To determine which of 12 crystals that contain sulfur has a minimum direct gap of 0.724 eV (tolerance 0.030 eV), successive GFN1-xTB calculations were performed in tblite, one candidate at a time. The candidates and their known mean atomic masses are listed in the table below.

| candidate | mean atomic mass (u) |
|---|---|
| W3MoSe5S3 (Cm) | 94.9 |
| W2SeS3 (Pmm2) | 90.5 |
| W2Mo2Se3S5 (Pm) | 79.7 |
| W3MoSe4S4 (Pmm2) | 91.0 |
| W2Mo2SeS7 (Pm) | 71.9 |
| W2MoSe2S4 (P3m1) | 83.3 |
| W2Se3S (P2/m) | 106.1 |
| WMoSe2S2 (R3m) | 83.6 |
| W2MoSe2S4 (Cm) | 83.3 |
| W2Se3S (P3m1) | 106.1 |
| WMoS4 (P-3m1) | 68.0 |
| Zr3HfS8 (I-42m) | 59.1 |

Among crystals that contain sulfur, earlier results show that a higher mean atomic mass generally goes with a larger minimum direct gap. This trend guided the choice of candidates.

For the first candidate, WMoSe2S2, the calculation gave 1.293 eV. With the result above the target, the search moved to Zr3HfS8, whose mean atomic mass is lower at 59.1 u, and obtained 0.704 eV. This crystal thus satisfies the target of 0.724 eV and concludes the search.